A band gap of 0.7 eV, to within 0.1 eV, is wanted from among 8 crystals of space group I-43d. The band gap is worked out in CP2K with LDA, one crystal at a time.

Known in advance for every candidate is its mean atomic mass, given here.

```
candidate  mean atomic mass (u)
Zr3N4                        47
Si3Bi4O12                    59
Si3Sb4O12                    40
Ga                           70
In4Si3O12                    39
Ge3N4                        39
Si3N4                        20
Sn3N4                        59
```

Earlier results suggest a rule for crystals of space group I-43d. Those with a higher mean atomic mass mostly show a smaller band gap, and the next candidate is picked accordingly.

Ga is calculated first and gives 0.0 eV. Below the target, so the search moves to a lower mean atomic mass. Sn3N4, with 59 u, gives 0.6 eV. That result meets the target of 0.7 eV, and the search stops after two runs.